Calculations with PET-MAD-S 1.6 in UPET were run on one candidate at a time to find which of 9 crystals of space group R-3m that contain nitrogen had a formation energy of -0.2894 eV/atom, within 0.0600 eV/atom. The following values of mean nearest-neighbour distance, one per candidate, came from earlier calculations.

```
candidate  mean nearest-neighbour distance (Å)
CaSnN2                                  2.0439
Ge5SnN8                                 1.9413
YGaN2                                   2.2545
Ti2CN                                   2.1392
SiGe5N8                                 1.9004
TaNbCN                                  2.1976
Ba2N                                    2.7574
ZnCN2                                   1.4611
Zr3HfN4                                 2.2759
```

In earlier results for crystals of space group R-3m that contain nitrogen, a lower formation energy was mostly found where the mean nearest-neighbour distance was larger. This trend guided the search.

For the first candidate, Ba2N, the calculated formation energy was -0.6210 eV/atom. The result was below the target, so the next candidate had a smaller mean nearest-neighbour distance. This was Zr3HfN4 (2.2759 Å), which gave -1.9658 eV/atom. The result for Zr3HfN4 did not follow the rule of thumb and moved away from the target. Mean nearest-neighbour distance was evidently not all that mattered, and further candidates were calculated. Since the last result fell short of the target, ZnCN2 was tried next, as its mean nearest-neighbour distance of 1.4611 Å was smaller. It gave -0.1671 eV/atom. Since the last result exceeded the target, SiGe5N8 was tried next, as its mean nearest-neighbour distance of 1.9004 Å was larger. It gave -0.2515 eV/atom. This crystal met the tolerance, and the search ended with it. In total, four runs were made.